The task is to find, among 16 crystals of space group P3m1, a crystal whose minimum direct gap is 1.036 eV, with a tolerance of 0.100 eV. Each candidate is calculated in turn using WC in GPAW.

The following table shows the volume per atom of the candidates, as found in earlier calculations.

| candidate | volume per atom (Å³) |
|---|---|
| AlSiCN | 10.473 |
| Zn3CdS4 | 20.492 |
| SrGaGeH | 18.765 |
| Zn4SeS3 | 19.936 |
| AlIn2As3 | 26.294 |
| GaSiCN | 10.991 |
| Cd2TeSe | 30.914 |
| Ga3AsP2 | 21.370 |
| MgHgTeSe | 30.509 |
| InSiCN | 12.543 |
| SnC | 15.880 |
| Al3AsP2 | 21.273 |
| Zn3Cd3Se2S4 | 22.932 |
| Pb3TeSeS | 28.927 |
| MgZnCdS3 | 22.076 |
| ZnBeS2 | 16.714 |

Earlier results for crystals of space group P3m1 show that those with a larger volume per atom mostly have a smaller minimum direct gap. This guides the choice of the next candidate.

The first candidate is MgZnCdS3, whose minimum direct gap comes out as 1.603 eV.

Since the value exceeds the target, the next candidate should have a larger volume per atom. This is Zn3Cd3Se2S4, at 22.932 Å³, which yields 1.083 eV.

This crystal meets the requirement, and the search is complete.